Finding the biaxial strain in the (001) plane that gives ZnS (zinc blende) a chosen volume per atom

What biaxial strain in the (001) plane brings the volume per atom of ZnS (zinc blende) to 19.745 Å³? We accept anything within 0.030 Å³ and find it with PBE+D3(BJ) calculations in Quantum ESPRESSO. The list of possible settings is short: -1.5, 0, +1.5 and +3 %. Nothing outside that list can be run.

The first run is at 0 %, and it gives 19.347 Å³.

Here the physics tells us where to go: stretching a crystal usually gives it more volume. Our value is too low, so we step to +1.5 % and get 19.550 Å³.

A straight line through the two most recent points crosses the target at about +2.9 %. Running at the nearest setting, +3 %, gives 19.732 Å³.

That is within the tolerance of the target, so the search ends here.